# Screening crystals that contain aluminium for a target formation energy

Calculations with LDA in GPAW are carried out on 8 crystals that contain aluminium, one at a time, to find one with a formation energy of −0.6040 eV/atom, within 0.1000 eV/atom. Earlier calculations provide the volume per atom for every candidate, as summarised in the following table.

```
candidate,volume per atom (Å³)
Al3Sb2P (Imm2),25.29
Al2BiAs (R3m),26.47
Al8Cu3Rh (C2),14.34
Ca2TaAlO6 (P4/mmm),11.20
Al2Ni (P-3m1),13.16
AlInO3 (R32),10.30
AlTlAsP (R3m),24.16
TiAl5Cu (P4/mmm),15.14
```

The selection of candidates is guided by earlier results for crystals that contain aluminium, in which a larger volume per atom mostly goes with a higher formation energy. The first candidate is Al8Cu3Rh, whose formation energy comes out as −0.3196 eV/atom. Being above the target, this result points to a crystal with a smaller volume per atom. Al2Ni, whose volume per atom is 13.16 Å³, gives −0.3248 eV/atom. The value lies above the target. The search therefore moves to Ca2TaAlO6, whose volume per atom of 11.20 Å³ is smaller, and obtains −3.3703 eV/atom. After three runs, the workflow stops with no result in the required range. The selection rule, applied to the values computed so far, indicates a volume per atom between 11.20 Å³ and 13.16 Å³ for the wanted crystal. None of the candidates not yet computed lies in this range. The value closest to it is −0.3248 eV/atom, obtained for Al2Ni.